# Picking a crystal by net spin moment per atom from crystals that contain silicon

I look among 13 crystals that contain silicon for one with a net spin moment per atom of 2.01 μB, to within 0.07 μB. Each candidate is calculated in turn with PBE in VASP 6.6.1. Table of density of states near the Fermi level for the candidates, taken from earlier calculations:

```
candidate    structure  DOS within 0.2 eV of the Fermi level (states/eV per atom)
Y2NiSiO6        P4/mmm                                                      0.143
SmAuSi          P4/nmm                                                      2.745
VSi4SnC4          P3m1                                                      0.329
GdCo2Si2        I4/mmm                                                      0.616
Co2Ni2SiGe        P3m1                                                      0.763
CrSi         CsCl type                                                      1.109
Co3Pd3Si2Ge        P-6                                                      0.900
Fe6SiGe         P4/mmm                                                      0.730
PrAg2Si2        I4/mmm                                                      1.347
CoSi         CsCl type                                                      0.830
NiPt2RuSi4          Pm                                                      0.347
TbRhSi3           I4mm                                                      1.061
SmZnSi          P4/nmm                                                      2.511
```

For crystals that contain silicon, earlier results suggest that the net spin moment per atom is mostly larger where the density of states near the Fermi level is higher. I pick candidates on that basis.

First candidate: VSi4SnC4. Its net spin moment per atom comes out as 0.21 μB.

Below target, so I go to SmZnSi, with a higher density of states near the Fermi level of 2.511 states/eV per atom, and get 2.00 μB.

That is within tolerance: SmZnSi gives 2.00 μB. Total: two runs.